The density of ThB12 (Fm-3m) should reach 5.338 g/cm³, within 0.010 g/cm³. The biaxial strain in the (111) plane needed for this is found by CHGNet 0.3.0 calculations in the chgnet package. The available settings are limited to -1.2, 0, +1.2 and +2.4 %.

Starting at 0 %, the result is 5.481 g/cm³. The value so far is too high. Since stretching a crystal usually lowers its density, the next setting is +2.4 %, which gives 5.332 g/cm³. At +2.4 %, with 5.332 g/cm³, the target is met. In total, two runs were needed.